Sought here is the share of Te replaced by S that gives Mg3CdTe3Se (Pmm2) a lattice parameter c of 5.9020 Å within 0.0300 Å. The values come from PBEsol in VASP 6.6.1. At settings other than 0, 33.3, 66.7 and 100 %, no runs can be done.

First run: 100 %, giving 5.7344 Å. Too low: that was the outcome of the first run, made at the end of the available range. With the search now confined to one side, 33.3 % is tried next and gives 6.0782 Å. By a linear estimate, the target lies at about 67 %. Running at the nearest setting, 66.7 %, yields 5.8982 Å. This falls within the tolerance, so the search for 5.9020 Å ends with three runs.